We want the mean nearest-neighbour distance of Ni3Pt2 (C2/m) to come to 2.5958 Å, within 0.0100 Å, by changing the share of Ni replaced by Pd. Calculations with PBEsol in VASP show when it does. Only the settings 0, 33.3, 66.7 and 100 % are available for runs.

The first run, at 66.7 %, gives 2.6787 Å. This is above the target, but one point does not give a direction. A second run at 100 % gives 2.7369 Å.

Draw a straight line through the last two results: it hits the target near 19 %. The nearest setting we can use is 33.3 %, and it gives 2.6020 Å. That is close enough to 2.5958 Å, so we stop.